The aim of this series is to determine at which biaxial strain in its plane the minimum direct gap of GeTe (single layer) reaches 0.968 eV, within 0.010 eV. Calculations with HSE03 in VASP are used to answer this. The geometries were not relaxed in the present calculations. They had been relaxed earlier with PBEsol. Only the settings -1, -0.5, 0, +0.5 and +1 % are open to calculation in the present work.

The initial run was made at 0 % and produced 0.901 eV.
As the value is too low and the direction of the dependence is not yet known, a second run followed at +1 %, with the result 0.969 eV.
This lies within the tolerance of the target, and the search is concluded after two runs.